# Finding the thickness of a film with (001) faces at which Ta2ZnO6 (P4_2/mnm) reaches a given mean nearest-neighbour distance

Consider Ta2ZnO6 (P4_2/mnm). Calculations with r2SCAN in VASP 6.6.1 are used to find the thickness of a film with (001) faces at which its mean nearest-neighbour distance equals 1.9221 Å, to within 0.0040 Å. Only the settings 4.6, 9.2, 13.7 and 18.3 Å are open to calculation, so the search proceeds over this list alone.

At 9.2 Å, the starting point, the result is 1.8738 Å. The value is below the target. Since one run alone does not show the direction, we try 4.6 Å next and obtain 1.8598 Å.

That moved away from the target, so the next run is at 18.3 Å, on the opposite side, and yields 1.9322 Å. The results at 9.2 Å and 18.3 Å bracket the target, so we choose 13.7 Å between them. This gives 1.9203 Å. Since this is close enough to the target of 1.9221 Å, no further runs are needed.